Calculations with PBEsol in VASP were used to determine at which pressure the volume per atom of RbLaCuO3 (Imm2) came to 14.7 Å³, within 0.1 Å³. The calculations were restricted to the settings 0, 2, 4, 6 and 8 GPa, and no other values were accessible.

At 0 GPa, the first run gave 15.2 Å³.

At this stage the result was too high. It is known that pressure lowers the volume per atom, so the search moved to 2 GPa. There the value was 14.9 Å³.

A straight line through the last two runs reached the target at about 3.3 GPa. The nearest available setting was 4 GPa, which gave 14.7 Å³.

That value was close enough to 14.7 Å³, and no further runs were made. In total the search took three runs.